Selecting among crystals that contain oxygen by volume per atom

The aim is to find, among 13 crystals that contain oxygen, one whose volume per atom equals 19.015 Å³ within 0.300 Å³. Candidates are calculated one at a time with r2SCAN+rVV10, using the unnamed plane-wave code. The table below gives the known mean atomic mass for every candidate.

| candidate | mean atomic mass (u) |
|---|---|
| Na2WO4 (spinel) | 42 |
| W3MoO12 (P4) | 52 |
| NbAlO4 (Cmc2_1) | 31 |
| Sr2MgMoO6 (I4/m) | 39 |
| BaSr5GaBiO2 (P4/mmm) | 89 |
| ScAlCu2O4 (P-3m1) | 33 |
| Mg2Zn3CdO6 (R3) | 38 |
| SnSO (P4/nmm) | 56 |
| SnO (Pmn2_1) | 67 |
| MoO3 (P2_1/m) | 36 |
| ReMo3O12 (Pm) | 42 |
| YTaO4 (C2/c) | 56 |
| PtIClO8 (R3) | 44 |

Among crystals that contain oxygen, a higher mean atomic mass mostly goes with a larger volume per atom, according to earlier results. The search uses this trend. For MoO3, the first candidate, the volume per atom comes out as 12.350 Å³. This is below the target, so a crystal with a higher mean atomic mass is next: SnSO, with 56 u. It gives 15.751 Å³. The value is too low. We therefore turn to SnO, whose mean atomic mass is higher at 67 u, and obtain 19.030 Å³. It is the crystal that was looked for, and the search ends here.